Picking one of the crystals of space group Pmm2 by its density

We have 10 crystals of space group Pmm2. We want one with a density of 3.2 g/cm³, give or take 0.3 g/cm³. Each candidate is calculated in turn, using PBE in the unnamed plane-wave code. Each candidate's mean atomic mass is known in advance. The table gives it:

```
candidate     mean atomic mass (u)
CuAu5Sn2                    160.73
Al4As3P                      45.46
Zn2Cd2GePbO8                 54.53
HfTi2TaNb2N6                 60.42
Si2GeSn                      61.88
Hf3TiSe8                    101.26
ZnCoPdPt                    106.45
TaNb3N4                      64.46
In3Ni2Cu2Sn                  88.46
CoPtIrRuSi8                  64.33
```

In earlier results for crystals of space group Pmm2, mean atomic mass and density mostly rise together. So we pick candidates by their mean atomic mass. Candidate one is CuAu5Sn2, with a result of 13.8 g/cm³. Since the value exceeds the target, the next candidate should have a lower mean atomic mass. This is Al4As3P, at 45.46 u, which yields 3.3 g/cm³. That is our crystal. In total we made two runs.